## Target density for ThCr2Si2 (I4/mmm): a search over the biaxial strain in the (001) plane

At which biaxial strain in the (001) plane does the density of ThCr2Si2 (I4/mmm) come to 7.43 g/cm³, within 0.01 g/cm³? I answered this with calculations using PET-OMat-S in UPET. Only 0, +1, +2 and +3 % can be used as settings.

Starting at 0 %, I obtain 7.57 g/cm³. I found the value to be too high. As stretching a crystal usually lowers its density, the next setting to try was +2 %, and it gave 7.43 g/cm³. This falls within the tolerance, which ends the search after two runs.